**InN (wurtzite): biaxial strain in the (11-20) plane required for a target maximum zone-centre phonon frequency without LO shift**

We seek the biaxial strain in the (11-20) plane at which the maximum zone-centre phonon frequency without LO shift of InN (wurtzite) reaches 560.3 cm⁻¹ within 0.5 cm⁻¹, using calculations with MACE-MPA-0 in MACE 0.3.16. Runs exist for -2.25, -1.5, -0.75 and 0 % and for no other setting.

A first run at 0 % gives 550.2 cm⁻¹. The first run used an extreme setting and gave a value below the target, so only settings on one side remain. The next is −0.75 %, which gives 554.4 cm⁻¹. A linear estimate from the last two runs puts the target at about −1.80 %. The nearest setting available is −1.5 %, which gives 557.8 cm⁻¹. From a straight line through the last two results, the target lies at about −2.05 %. We run at −2.25 %, the nearest setting available, and obtain 560.4 cm⁻¹. This meets the target within tolerance, which ends the search.